This search goes through 9 films that contain germanium looking for a surface energy of 1.237 J/m² within 0.070 J/m². The surface energy of each candidate comes from a separate PET-OMAD-S+D3(BJ) calculation in UPET 0.3.1. Earlier calculations give the mean nearest-neighbour distance of all candidates, collected in the following table.

```
candidate	crystal structure	film	mean nearest-neighbour distance (Å)
AlGeP(11-20)	P3m1	9.8 Å	2.3478
ZrGeO4(001)	I4_1/a	7.9 Å	1.8301
Sc2GeTe2Se2(100)	Imm2	14.0 Å	2.6426
GeO2(0001)	P3_121	9.4 Å	1.7439
MgGeSe3(11-20)	R3c	6.6 Å	2.3868
ZnGeN2(010)	P2_1/c	15.9 Å	1.8641
Ge3N4(0001)	P6_3/m	4.7 Å	1.7823
Sr2Ca2SiGe(100)	Pmn2_1	7.4 Å	2.9267
Ru2SiGe(001)	P2_1	9.5 Å	2.3790
```

The search draws on a trend seen in earlier results for films that contain germanium: a larger mean nearest-neighbour distance mostly comes with a lower surface energy.

1. For MgGeSe3(11-20), the first candidate, we get 0.320 J/m².
2. The result is below the target. Next is ZnGeN2(010), whose mean nearest-neighbour distance is smaller at 1.8641 Å, and it comes out at 1.738 J/m².
3. Above target. Going to a larger mean nearest-neighbour distance, we calculate AlGeP(11-20) (2.3478 Å) and get 1.303 J/m².

Since the value is within the tolerance, this is the crystal the search was meant to find.